## The density of crystals that contain bismuth: a targeted search

Among 14 crystals that contain bismuth, we seek one whose density equals 5.28 g/cm³ within 0.30 g/cm³. The density is computed with PET-OMAD-S in UPET, for a single candidate per run. For every candidate, the mean atomic mass is known beforehand. It is given in the following table.

```
candidate,structure,mean atomic mass (u)
Li7BiO6,R3,25.3
Hf3Bi2S3,P-62m,131.2
InBiTe,P3m1,150.5
RhPbBi,Ima2,173.0
BiPO4,Cmcm,50.7
KLiBi2O6,R32,56.0
CaPb2Bi2,P-3m1,174.5
NaBiS2,P-6m2,74.0
SrBi2S6,P-31m,77.5
Ca3Bi2,P-3m1,107.6
LiPtRhBi,F-43m,128.5
Ag2BiPS4,C2/m,73.0
Al2InBiAs2,P3m1,87.9
MgGeBi2,I-42d,128.7
```

Previous results for crystals that contain bismuth suggest a rule we can use here: a higher mean atomic mass mostly comes with a higher density. We pick candidates accordingly. The first calculation, for SrBi2S6, gives 4.76 g/cm³. The result is below the target. We therefore choose a candidate with a higher mean atomic mass, namely Al2InBiAs2 (87.9 u), and obtain 5.40 g/cm³. This value matches the target of 5.28 g/cm³, so the crystal is the one sought, and we stop here.